Crystals of two elements screened for a given density

Sought is a crystal among 13 crystals of two elements whose density is 3.2 g/cm³ (within 0.3 g/cm³). Candidates are calculated one after the other with revPBE+D3(BJ), using Quantum ESPRESSO.

The mean atomic mass is already known for each candidate and is listed below.

| candidate | structure | mean atomic mass (u) |
|---|---|---|
| Mg2Sb | antifluorite | 56.8 |
| ZnCl2 | P4_2/nmc | 45.4 |
| SiO2 | rutile | 20.0 |
| ZnSe2 | P6_3/mmc | 74.4 |
| CdCl2 | P4_2/nmc | 61.1 |
| MgO | rock salt | 20.2 |
| In2Au | antifluorite | 142.2 |
| Bi2Te3 | R-3m | 160.2 |
| BaO | rock salt | 76.7 |
| LiCl | rock salt | 21.2 |
| Ga2Au | antifluorite | 112.1 |
| MgTe | wurtzite | 76.0 |
| InN | rock salt | 64.4 |

Previous calculations on crystals of two elements mostly show a higher density for those with a higher mean atomic mass. The search was guided accordingly.

The search is started with ZnSe2. Its density is found to be 6.3 g/cm³.

Too high a value is found, so the search moves to a lower mean atomic mass. For LiCl, with 21.2 u, 2.2 g/cm³ is obtained.

The linear estimate from the last two results is a mean atomic mass of about 34.2 u. The remaining candidate nearest to that is ZnCl2, at 45.4 u, and it gave 3.2 g/cm³.

With this, the sought crystal is found, and no further candidates were calculated.